This record addresses the following question: at which biaxial strain in the (001) plane does the band gap of Sc2AlInN4 (P2/m) reach 1.360 eV, within 0.006 eV? The answer is determined by calculations with PBE in Quantum ESPRESSO 7.5. Before the present calculations, each structure was relaxed with LDA. Calculations are available only at the following settings: -1.5, -1, -0.5 and 0 %.

The search begins at −1.5 %, where the result is 1.317 eV. A value that is too low at the outermost setting leaves only one direction open. This was the outcome of the first run, and the search continued with −0.5 %, which gave 1.395 eV.

On a straight line through the last two results, the target lies at approximately −0.95 %. At −1 %, the closest available setting, the value is 1.357 eV. This value lies within the tolerance of the target, and the search stops after three runs.